The question is which biaxial strain in the (10-10) plane brings the strain normal to the plane of GaIn3Se4 (P3m1) to 1.0 %, within 0.1 %. Runs with MACE-MPA-0+D3(BJ) in MACE are used to find it. Runs could be carried out at -2, -1, +1 and +2 % and at no other setting.

The first run, at −1 %, gives 0.5 %.

The value obtained so far was too low. It is known that a crystal that is stretched in a plane usually gets thinner across it. The next run therefore used −2 %, on the side this points to. It gave 1.0 %.

With this result, the target of 1.0 % is met within the tolerance. The search is complete.